Runs with PBE in VASP determine at which biaxial strain in the (0001) plane the volume per atom of ScAl2GaO6 (R3) equals 10.09 Å³, within 0.03 Å³. We can run calculations only at 0, +1.5, +3 and +4.5 %.

At 0 %, the first calculation yields 9.87 Å³.

Because stretching a crystal usually gives it more volume, a result that is too low points to +3 % as the next setting. That run gives 10.28 Å³.

A straight line through the last two runs reaches the target at about +1.6 %. The nearest available setting is +1.5 %, which gives 10.07 Å³.

The result matches the target of 10.09 Å³ within the tolerance, and the search stops after three runs.